This memo tracks a search on Ni2Ge (P6_3/mmc). The pressure is varied until the change in volume per atom is -2.73 % within 0.10 %. All runs use r2SCAN in GPAW. The run grid is fixed at 1.5, 3, 4.5 and 6 GPa. Points between these settings cannot be run.

Start at 4.5 GPa. Result: -2.12 %. That is too high. One run does not show which way to go, so a second run is made at 6 GPa. It gives -2.77 %. The target was -2.73 %. This result is within the tolerance, so the search stops.